# Locating a crystal with a given band gap among crystals of space group P4/mmm that contain oxygen

Among 8 crystals of space group P4/mmm that contain oxygen, we look for one with a band gap of 1.82 eV, within 0.05 eV. Each candidate is calculated in turn, using WC in PySCF 2.15.1. We take the structures as relaxed with PBEsol, a separate method from the one behind the tabulated values.

For each candidate the mean atomic mass is known in advance, as shown in the following table.

```
candidate  mean atomic mass (u)
NdBi2BrO4                 88.26
Lu8Te3SO8                 97.13
Ba2TaSnO6                 67.03
KLaSn2O6                  51.14
KTi2BiO6                  43.98
TaAlPb2O6                 71.83
La2ScAlO6                 44.58
TaAlSn2O6                 54.13
```

In earlier results for crystals of space group P4/mmm that contain oxygen, candidates with a higher mean atomic mass have mostly had a smaller band gap, which points the search in a useful direction. The first candidate is NdBi2BrO4, with a band gap of 1.02 eV. Too low. The next candidate, Ba2TaSnO6, has a lower mean atomic mass (67.03 u) and gives 0.00 eV. Here the rule of thumb fails, since Ba2TaSnO6 moves the result away from the target. We bear in mind that the mean atomic mass is not all that counts and continue. To bring the value up, we pick KTi2BiO6, whose mean atomic mass of 43.98 u is lower. This yields 1.81 eV. Since the result lies within the tolerance, this is the crystal sought and no further candidates need checking.